## A screen of films with (110) faces for a desired ionisation energy

Which of 13 films with (110) faces reaches an ionisation energy of 6.013 eV, within 0.200 eV? To answer this, the ionisation energy is calculated with HSE06@PBE in GPAW, one candidate after another. Before these calculations were carried out, the crystal structures had been relaxed with a different method, PBEsol.

For each of the candidates, the band gap is known from previous calculations, as summarised in the table that follows.

| candidate | crystal structure | film | band gap (eV) |
|---|---|---|---|
| CdSe(110) | – | 9 Å, Se at the surface | 2.155 |
| GaAlP2(110) | Pmc2_1 | 10.0 Å | 2.316 |
| HfGeTe4(110) | Cmc2_1 | 11.5 Å | 1.132 |
| ZnBeO2(110) | I-42d | 4.5 Å | 4.557 |
| Cs3I2Br(110) | P4/mmm | 9.4 Å | 4.488 |
| Rb3I2Br(110) | P4/mmm | 9.1 Å | 4.243 |
| GaAlN2(110) | P4/mmm | 8.3 Å | 2.071 |
| Zn2GeO4(110) | I-42d | 5.0 Å | 4.128 |
| KF(110) | rock salt | 5.6 Å | 6.375 |
| LuNbO4(110) | I4_1/amd | 5.0 Å | 5.511 |
| ZrHfO4(110) | I4_1/a | 7.1 Å | 5.577 |
| CsKS(110) | half-Heusler | 5.5 Å | 2.596 |
| ZnF2(110) | rutile | 10.0 Å | 5.511 |

Previous results for films with (110) faces suggest a common trend: where the band gap is larger, the ionisation energy is mostly higher as well, and the search draws on this.

The first crystal calculated is GaAlN2(110), which gives 5.101 eV. This falls short of the target, and the search therefore turns to a crystal with a larger band gap, namely GaAlP2(110) (2.316 eV). Its result is 5.927 eV. The search therefore ends with this crystal, which matches the target of 6.013 eV after two runs.